Sought is the crystal among 11 films with (110) faces with an electron affinity of 3.683 eV, within 0.070 eV. The electron affinity is calculated one candidate at a time with r2SCAN in GPAW.

The table below lists the band gap of every candidate, as obtained in earlier calculations.

| candidate | crystal structure | film | band gap (eV) |
|---|---|---|---|
| InN(110) | zinc blende | 5.3 Å | 0.757 |
| Al7Sb2As5(110) | – | 14 Å, Sb at the surface | 0.638 |
| RbKIBr(110) | P4/mmm | 13.8 Å | 4.738 |
| BAs(110) | zinc blende | 6.8 Å | 0.739 |
| TaRhO4(110) | I4_1md | 4.7 Å | 1.256 |
| CdS(110) | zinc blende | 6.2 Å | 2.123 |
| Si2GeC(110) | I-42d | 3.5 Å | 0.879 |
| YAsO4(110) | I4_1/amd | 10.0 Å | 4.326 |
| CaC2(110) | I4/mmm | 16.2 Å | 1.756 |
| MgTe(110) | rock salt | 8.4 Å | 1.388 |
| MgSe(110) | zinc blende | 12.6 Å | 3.392 |

In choosing among the candidates, use is made of the observation that, for films with (110) faces, a larger band gap mostly goes with a smaller electron affinity.

1. The first candidate is CaC2(110), with an electron affinity of 3.402 eV.
2. Too low. A smaller band gap is chosen next, that of TaRhO4(110) (1.256 eV), which yields 6.199 eV.
3. The linear estimate based on the last two results is a band gap of 1.706 eV. MgTe(110), with 1.388 eV, is the closest candidate left, and 3.684 eV is obtained.

The search among the crystals ends here, since this one fulfils the condition.